Finding the biaxial strain in the (0001) plane at which Zn2CdHgS4 (P3m1) reaches a given mean nearest-neighbour distance

At what biaxial strain in the (0001) plane does the mean nearest-neighbour distance of Zn2CdHgS4 (P3m1) reach 2.4343 Å, to within 0.0010 Å? We answer this with calculations using PBE in VASP. In this exercise the calculations can be carried out only at the settings -3, -2, -1 and 0 %, so the answer must be chosen from among these values.

At −1 %, the starting point, the result is 2.4277 Å.

So far the value is too low. Since stretching a crystal usually moves its atoms apart, the next setting should lie on the side that corrects this, and we therefore try 0 %, which gives 2.4340 Å. That is close enough to 2.4343 Å to meet the tolerance, and the search is therefore finished.